For Mg2Zn3CdO6 (Cm), the question is which share of Zn replaced by Cu gives a Young's modulus of 72.2 GPa, to within 1.0 GPa. It is answered with MACE-MPA-0 calculations in MACE 0.3.16. No settings other than 0, 33.3, 66.7 and 100 % are available for calculation.

The first run, at 33.3 %, gives 87.7 GPa. As the value is too high and the direction is not yet known, the next run is at 0 %. It yields 94.5 GPa.

The last step went the wrong way, so the next run is at 66.7 %, on the other side. It gives 72.7 GPa. The result is close enough to the target, and no further runs are needed.